To find the biaxial strain in the (10-10) plane at which HfMoN2 (P-3m1) has a strain normal to the plane of 1.4 %, within 0.1 %, a series of PET-OMat-S calculations was run in UPET. Only the settings -1.6, -0.8, +0.8 and +1.6 % were available for the runs.

The search begins at -0.8 %, with a result of 0.7 %. At this point the result is too low. It is known that a crystal that is stretched in a plane usually gets thinner across it. This points the search toward -1.6 %, where the value is 1.4 %. That value is close enough to the target of 1.4 %, and no further runs are needed.